### HfN (rock salt): finding the biaxial strain in the (110) plane that gives a chosen density

For HfN (rock salt), the density depends on the biaxial strain in the (110) plane. Runs with PBE in CP2K are used to find where it equals 13.68 g/cm³, within 0.03 g/cm³. The available runs are limited to -1.2, 0, +1.2 and +2.4 %.

The first run, at 0 %, gives 13.89 g/cm³. The value so far is too high. It is known that stretching a crystal usually lowers its density. The next setting is therefore +2.4 %, on the side this points to. It gives 13.47 g/cm³.

By a linear estimate, the target lies at about +1.2 %. The closest setting we can use is +1.2 %, which gives 13.68 g/cm³. The tolerance is satisfied. The search therefore ends.